We used Quantum ESPRESSO with WC to work out which biaxial strain in the (010) plane gave Zr2HfTiO8 (C222) a band gap of 2.868 eV, allowing 0.030 eV either way. All the crystal structures had been relaxed beforehand with PBEsol, and those were the structures the calculations used. Only the settings -3, -1.5, 0, +1.5 and +3 % are admissible for the calculations.

At 0 %, the starting point, the calculation gave 3.036 eV. The value so far was too high. One point could not tell us the direction, so a second run at −3 % was needed, and it gave 3.372 eV. From the last two runs, a linear estimate gave about +1.5 %. We could not run exactly there, so we took +1.5 % and got 2.863 eV. That was within the tolerance, so we stopped there.